The goal is the biaxial strain in the (100) plane at which BiSbTe2S (Cm) has a minimum direct gap of 0.28 eV, to within 0.01 eV. Runs use LDA in SIESTA. The crystal structures were relaxed beforehand with PBE+D3(BJ). Runs are only possible at the settings -1.6, -0.8, 0, +0.8 and +1.6 %.

The first run, at 0 %, gives 0.24 eV. Too low, but one run alone gives no direction. A second run at +1.6 % gives 0.19 eV. The last two runs, joined by a straight line, point to about -1.28 %. The closest setting we can use is -1.6 %, giving 0.33 eV. A linear estimate from the last two points puts the target near -0.46 %. We run at -0.8 %, the closest setting, and get 0.28 eV. That is close enough to the target of 0.28 eV, and no further runs are needed.